**Which biaxial strain in the (100) plane gives SiGeO4 (P2_12_12) the mean nearest-neighbour distance we want**

What biaxial strain in the (100) plane puts the mean nearest-neighbour distance of SiGeO4 (P2_12_12) at 1.8251 Å? Within 0.0010 Å is good enough. We try settings one by one with PET-OMAD-S in UPET 0.3.1. The choices are -1.2, 0, +1.2 and +2.4 %. Those are the only settings we can run.

First run: 0 %. Result: 1.8072 Å.

Our value is too low. Because stretching a crystal usually moves its atoms apart, the next step is +2.4 %. It gives 1.8251 Å. That is within the tolerance. We stop here.